At which pressure does the volume per atom of CdSe (zinc blende) reach 27.54 Å³, within 0.08 Å³? We answer this with calculations using LDA in CP2K. For this question, the set of allowed settings is fixed: 0, 1, 2, 3 and 4 GPa.

Starting at 1 GPa, the calculation gives 27.07 Å³. The next run uses 0 GPa and gives 27.54 Å³. This choice follows from two facts: the value so far is too low, and pressure lowers the volume per atom. No further runs are needed, because this value is within the tolerance. In total, the search took two runs.